Calculations with LDA in CP2K determine which pressure brings the volume per atom of Si13Ge (Cm) to 19.51 Å³, within 0.02 Å³. The available settings are restricted to 0, 0.5, 1 and 1.5 GPa.

The first run, at 0 GPa, gives 19.71 Å³. The current value is too high. Since pressure lowers the volume per atom, the next run moves to 1 GPa, which gives 19.50 Å³.

The result matches 19.51 Å³ within the tolerance. The search ends here. Interpolation between the runs places an exact value of 19.51 Å³ at about 0.952 GPa.